The minimum direct gap of crystals that contain sulfur: a screening for a specified value

From a set of 10 crystals that contain sulfur, a crystal with a minimum direct gap of 1.6 eV, within 0.1 eV, is to be found. For this, LDA calculations in Quantum ESPRESSO are carried out on one candidate after another. For each candidate, the formation energy has already been calculated. The values are as follows.

```
candidate        formation energy (eV/atom)
K3NaS2 (Fd-3m)                      −0.9814
IrAsS (Pmn2_1)                      −0.6789
Ge3TeSeS (P3m1)                     −0.2079
MgZn3PbS5 (R3m)                     −0.8606
IrPS (Pmn2_1)                       −0.8778
MgS (wurtzite)                      −1.5212
Pb3TeSeS (P3m1)                     −0.4920
SrS (rock salt)                     −2.3309
CdPb2S3 (P-3m1)                     −0.6050
MgS (rock salt)                     −1.5989
```

In earlier results for crystals that contain sulfur, the formation energies and minimum direct gaps mostly move in opposite directions: a higher formation energy goes with a smaller minimum direct gap. The search draws on this.

The first calculation concerns Ge3TeSeS. Its minimum direct gap comes out at 0.3 eV. Since the value falls short of the target, the next candidate should have a lower formation energy. The calculation for IrPS, whose formation energy is −0.8778 eV/atom, gives 1.6 eV. This lies within the tolerance, and the crystal is accordingly the one being looked for.